Crystals with the rock-salt structure that contain sulfur selected by density

Calculations with rev-vdW-DF2 in VASP, carried out for one candidate at a time, are used to find which of 10 crystals with the rock-salt structure that contain sulfur has a density of 4.99 g/cm³ within 0.10 g/cm³. Already known for all candidates is the mean atomic mass, shown in the table below.

| candidate | mean atomic mass (u) |
|---|---|
| SrS | 59.8 |
| SnS | 75.4 |
| CuS | 47.8 |
| BaS | 84.7 |
| MnS | 43.5 |
| PbS | 119.6 |
| MgS | 28.2 |
| HS | 16.5 |
| GeS | 52.3 |
| CdS | 72.2 |

Earlier calculations on crystals with the rock-salt structure that contain sulfur indicate that mean atomic mass and density mostly rise together: a higher mean atomic mass usually accompanies a higher density. The candidates are chosen accordingly.

The initial calculation, for SrS, yields 3.66 g/cm³. A result below the target calls for a crystal with a higher mean atomic mass. The next candidate, BaS (84.7 u), gives 4.34 g/cm³. A straight line through the last two results places the target at a mean atomic mass of about 108.5 u. Of the remaining candidates, PbS comes closest (119.6 u) and gives 7.49 g/cm³. The search ended without a match. The results so far and the rule that guided the search place the wanted crystal at a mean atomic mass between 84.7 u and 119.6 u, but none of the untried candidates lies in that range. The closest result was that of BaS, at 4.34 g/cm³.